Our goal is a phonon-limited hole mobility at 300 K of 66.51 cm²/(V s), within 8.00 cm²/(V s), among 9 crystals of space group R3m. We run r2SCAN in VASP on one candidate at a time. For the mobility, the bands were fitted to HSE06 in VASP, and the electron–phonon couplings come from a GGA in Quantum ESPRESSO. For each candidate, the effective hole mass is known from previous calculations:

```
candidate  hole mass (mₑ)
BaAsH               0.326
AlCdSbSe            0.209
SrPH                0.352
ZnAlAsSe            0.283
SrAsH               0.291
SrSbH               0.249
Ga2AsP              0.175
BaSbH               0.271
MgZnS2              0.509
```

Within crystals of space group R3m, earlier results link the two properties. Crystals with a larger effective hole mass mostly have a lower phonon-limited hole mobility at 300 K, and we pick the next candidate with this in mind. The search begins with MgZnS2. Its phonon-limited hole mobility at 300 K is 20.84 cm²/(V s). The value is below the target, so we go to a smaller effective hole mass. BaAsH, with 0.326 mₑ, gives 86.17 cm²/(V s). A straight line through the last two results puts the target at an effective hole mass of about 0.381 mₑ. Among the remaining candidates, SrPH comes nearest (0.352 mₑ), and it gives 66.71 cm²/(V s). This crystal meets the target of 66.51 cm²/(V s) within the tolerance, so we stop after three runs.